For Al3InN4 (P-43m), the pressure is sought at which the minimum direct gap equals 2.48 eV to within 0.01 eV. The calculations employ PBEsol and were run in ABINIT. The geometries were not relaxed in the present calculations. They had been relaxed earlier with PBE. Runs are possible at 0, 1.5, 3 and 4.5 GPa and at no other settings.

The initial run was made at 0 GPa and produced 2.38 eV.

The starting setting was the most extreme one available. Its value fell short of the target. Settings on the far side do not exist, so the search moved the other way. With 3 GPa, the value is 2.48 eV. This value agrees with the target of 2.48 eV within the tolerance, and the search ends here.